## Matching a target Young's modulus within crystals that contain tellurium

We screen 14 crystals that contain tellurium for a Young's modulus of 80 GPa, allowing 2 GPa, with sequential PET-OMat-S+D3(BJ) calculations in UPET. Earlier calculations provide the volume per atom of each candidate, listed in the following table.

```
candidate     structure  volume per atom (Å³)
Bi6Te4Se3S2          Cm                 30.07
Mg4Zn4Te5Se3         Pm                 28.14
AlAgHg2Te4        I-42m                 32.48
Ga2Te2Se             Cc                 28.91
InTe           P6_3/mmc                 35.43
Na2SnTeO6           R-3                 11.80
Mg4Te2SeS            Pm                 28.16
Sb4TeSe5             Cm                 27.40
W3MoTe2Se4S2         Pm                 20.49
W3MoTe4Se4           Pm                 22.44
In8Te4Se3S         P3m1                 31.78
Al4TeSeS2          P3m1                 24.12
Mo2TeSe3          P-6m2                 20.82
MnCdTe2              Cm                 32.49
```

The choice of candidates follows a trend seen in earlier results for crystals that contain tellurium. In these, a larger volume per atom usually comes with a lower Young's modulus. The search begins with MnCdTe2, which yields 28 GPa. A smaller volume per atom should raise the result, so we calculate Al4TeSeS2, with 24.12 Å³, and find 44 GPa. The value falls short of the target. We therefore choose W3MoTe2Se4S2, whose volume per atom is smaller at 20.49 Å³, and obtain 89 GPa. A linear estimate from the last two results places the target near a volume per atom of 21.22 Å³. The nearest remaining candidate, Mo2TeSe3 with 20.82 Å³, yields 81 GPa. This crystal is therefore the one we look for, and the search ends.